At which strain along [001] under uniaxial stress does MgGeO3 (C2/c) have a density of 4.326 g/cm³? A deviation of up to 0.007 g/cm³ is accepted. The search uses SevenNet-l3i5+D3(BJ) calculations run in SevenNet 0.13.0. Runs are possible only at the following settings: 0, +1.5, +3 and +4.5 %.

The first setting is 0 %. It yields 4.372 g/cm³. Status: the value is too high. Known relation: stretching a crystal usually lowers its density. Next setting: +1.5 %. Result: 4.338 g/cm³. The target is still ahead in the same direction. The run at +3 % gives 4.304 g/cm³. The settings +1.5 % and +3 % are neighbours in the range. The target of 4.326 g/cm³ lies between their results. Neither result is within the tolerance. The closer one is +1.5 %, with 4.338 g/cm³. A straight line between the two results reaches the target at about +2.0 %.